The question is which of 15 cadmium-doped crystals reaches a substitution energy of 5.66 eV, within 0.20 eV. We answer it by calculating one candidate after the other with PBEsol in the unnamed plane-wave code. The distance to the site's neighbours of each candidate is known from earlier calculations and is listed below.

```
candidate     crystal structure                      defect  mean distance to neighbours (Å)
AuSn                  NiAs type  Cd-doped, cell of 32 atoms                            2.906
SiC                      P6_3mc  Cd-doped, cell of 48 atoms                            2.155
MgAu2Sn2Pb                  R3m  Cd-doped, cell of 24 atoms                            3.128
In3AgP2Se2                P-4m2  Cd-doped, cell of 32 atoms                            2.530
Ta2NbAl12W                 Pmmm  Cd-doped, cell of 32 atoms                            2.846
GaIn3P4                    Amm2  Cd-doped, cell of 32 atoms                            2.500
AlAgHg2S4                 I-42m  Cd-doped, cell of 40 atoms                            2.549
InGaZnO4                    R3m  Cd-doped, cell of 28 atoms                            2.129
Nb2GaC                 P6_3/mmc  Cd-doped, cell of 32 atoms                            3.005
La2Zn2SbAsO2               P4mm  Cd-doped, cell of 32 atoms                            2.841
La2O3                     P-3m1  Cd-doped, cell of 45 atoms                            2.633
FeBi2                    I4/mcm  Cd-doped, cell of 24 atoms                            3.307
TiV3Al2C2                  P3m1  Cd-doped, cell of 32 atoms                            2.853
YCuO2                      R-3m  Cd-doped, cell of 28 atoms                            2.184
MgZn3Te4                   Pmm2  Cd-doped, cell of 32 atoms                            2.784
```

We let earlier results for cadmium-doped crystals guide the choice. In those, a larger distance to the site's neighbours mostly came with a lower substitution energy.

We begin with Cd-doped FeBi2, for which the calculation gives -0.20 eV. We fall short of the target, so the next candidate is Cd-doped GaIn3P4, with a smaller distance to the site's neighbours of 2.500 Å. Its result is 0.98 eV. Too low, then, and so the next candidate should have a smaller distance to the site's neighbours. We take Cd-doped SiC (2.155 Å) and find 5.68 eV. That is close enough to the target of 5.66 eV, so this crystal is our answer.